# Matching a target density of states near the Fermi level among films with (100) faces that contain platinum

Which of 11 films with (100) faces that contain platinum has a density of states near the Fermi level of 1.24 states/eV per atom, within 0.03 states/eV per atom? The density of states near the Fermi level is calculated with PBE in the unnamed code, one candidate at a time. Here are the mean nearest-neighbour distances of all candidates, taken from earlier calculations.

| candidate | crystal structure | film | mean nearest-neighbour distance (Å) |
|---|---|---|---|
| Pt3W(100) | I4/mmm | 5.9 Å | 2.70 |
| Hf3TaCdPt(100) | – | 12 Å, Ta at the surface | 2.79 |
| Hf3NbCdPt(100) | – | 12 Å, Nb at the surface | 2.78 |
| Hf4CdPt(100) | – | 12 Å, Hf at the surface | 2.83 |
| Pt2SiGe(100) | Pmma | 7.5 Å | 2.47 |
| Ni5Pd5Pt2Si5Ge3(100) | – | 8 Å, Pt at the surface | 2.34 |
| Al6CuPt2(100) | I4/mmm | 8.3 Å | 2.51 |
| VCrPt4(100) | C2/m | 8.4 Å | 2.64 |
| Ti2Pt6Si3Ge(100) | – | 8 Å, Ti at the surface | 2.48 |
| Fe2Co3Pt(100) | – | 8 Å, Pt at the surface | 2.44 |
| NiPt(100) | C2/m | 8.7 Å | 2.60 |

Among films with (100) faces that contain platinum, a larger mean nearest-neighbour distance has mostly gone with a higher density of states near the Fermi level in earlier results. The search uses this to pick candidates. For Pt2SiGe(100), the first candidate, the result is 0.29 states/eV per atom. The result is too low. We move to a crystal with a larger mean nearest-neighbour distance, Hf4CdPt(100) (2.83 Å), which gives 1.24 states/eV per atom. So this crystal meets the target 1.24 states/eV per atom, and no further candidates need to be checked.